Which of 16 crystals of three elements has a mean nearest-neighbour distance of 2.6122 Å, within 0.0400 Å? The mean nearest-neighbour distance is calculated for one candidate at a time, with RPBE in the unnamed code. The table below lists the candidates together with their mean atomic mass, which is already known.

```json
[
  {"candidate": "MnZnW", "structure": "Ama2", "mean atomic mass (u)": 101},
  {"candidate": "NiPt2Ru", "structure": "P4/mmm", "mean atomic mass (u)": 137},
  {"candidate": "NiRuSi4", "structure": "P4/mmm", "mean atomic mass (u)": 45},
  {"candidate": "TaMnZn", "structure": "Ama2", "mean atomic mass (u)": 100},
  {"candidate": "Li8Se3O", "structure": "Pm-3m", "mean atomic mass (u)": 26},
  {"candidate": "CdHg2Te3", "structure": "P3m1", "mean atomic mass (u)": 149},
  {"candidate": "NbV2C3", "structure": "P-3m1", "mean atomic mass (u)": 38},
  {"candidate": "Cd4SeS3", "structure": "P3m1", "mean atomic mass (u)": 78},
  {"candidate": "Zn4SeS3", "structure": "P3m1", "mean atomic mass (u)": 55},
  {"candidate": "TaBC2", "structure": "P6_3mc", "mean atomic mass (u)": 54},
  {"candidate": "VBC2", "structure": "P6_3mc", "mean atomic mass (u)": 21},
  {"candidate": "Zr2CN", "structure": "R-3m", "mean atomic mass (u)": 52},
  {"candidate": "Ti2NiRu", "structure": "P4/mmm", "mean atomic mass (u)": 64},
  {"candidate": "CdHg2S3", "structure": "P3m1", "mean atomic mass (u)": 102},
  {"candidate": "Ni3RuSi8", "structure": "Pm-3m", "mean atomic mass (u)": 42},
  {"candidate": "CdHg2Se3", "structure": "P3m1", "mean atomic mass (u)": 125}
]
```

In earlier results for crystals of three elements, the mean atomic mass and the mean nearest-neighbour distance mostly rise together: a higher mean atomic mass goes with a larger mean nearest-neighbour distance. This is used to select the next candidate. For Zr2CN, taken first, the result is 2.3346 Å. Too low. We move to a higher mean atomic mass and take Cd4SeS3, whose mean atomic mass is 78 u. The result is 2.6145 Å. With this value the target of 2.6122 Å is met within the tolerance, and this crystal is taken as the one sought.